Aim of these runs: find the strain along the line at right angles to a shortest lattice vector under uniaxial stress at which the band gap of InSe (single layer) comes to 1.842 eV within 0.009 eV. Method: r2SCAN, program: GPAW. I did not relax the structures with the method used for these numbers. They were relaxed with PBE first. The settings available to me are -1.6, -0.8, 0, +0.8 and +1.6 %, and no others.

I start at 0 %, which gives 1.762 eV. This falls short of the target. I do not yet know the direction, so the second run is at +0.8 %. Result: 1.705 eV. Drawing a straight line through the last two results, I expect the target near -1.12 %. I run the closest setting, -0.8 %, and get 1.813 eV. Taking the last two points as a straight line puts the target at roughly -1.23 %, so I go to -1.6 %, the nearest setting. It gives 1.859 eV. Neither -1.6 % nor -0.8 % gets within the tolerance of the target, although 1.842 eV lies between their results and no setting lies between them. I record -1.6 % as closest, at 1.859 eV. By linear interpolation, 1.842 eV would be reached at about -1.30 %.